This section determines the strain along [001] under uniaxial stress at which the mean nearest-neighbour distance of Mg2C (antifluorite) reaches 2.3111 Å, within 0.0010 Å, using PET-MAD-S 1.6+D3(BJ) calculations in UPET. Calculations are available only at the settings -3.6, -2.4, -1.2 and 0 %.

Starting at 0 %, the calculation returns 2.3395 Å. It is known that stretching a crystal usually moves its atoms apart. As the result so far is too high, the search moves to -2.4 %, where the value is 2.3207 Å. The last two runs, joined by a straight line, point to roughly -3.6 %. At -3.6 %, the closest setting that can be used, the result is 2.3114 Å. The target of 2.3111 Å is thereby met within the tolerance, and the search ends after three runs.